Finding the strain along [001] under uniaxial stress that gives SnPbSeS (Pmm2) a chosen mean nearest-neighbour distance

Using PBEsol in VASP, I searched for the strain along [001] under uniaxial stress at which SnPbSeS (Pmm2) has a mean nearest-neighbour distance of 2.876 Å, with a tolerance of 0.001 Å. Only a fixed set of settings was available for the calculations, namely -4.5, -3, -1.5 and 0 %, so the answer has to be one of these.

At 0 %, the first calculation gives 2.861 Å. The first run used the setting at one end of the available range, and the value it gave was too low. This meant that only the settings on one side of it were left to try, so the next run used −1.5 %, which gave 2.865 Å. A straight line through the last two runs reaches the target at about −5.6 %. The nearest available setting is −4.5 %, which gives 2.877 Å. This is close enough to 2.876 Å to meet the tolerance, and so the search ended.